Sought here is the pressure that gives AlN (wurtzite) a band gap of 4.40 eV within 0.02 eV. The values come from PBE in CP2K. Sampling is restricted to 0, 2.5, 5 and 10 GPa, with nothing in between.

Starting at 10 GPa yields 4.60 eV. Starting from an extreme setting gave a value that was too high. That leaves settings on one side only, and 2.5 GPa comes next, with a result of 4.29 eV. Following a straight line through the last two runs leads to about 5.2 GPa. At 5 GPa, nearest to that, the result is 4.40 eV. The target of 4.40 eV is met within the tolerance, and the search is complete after three runs.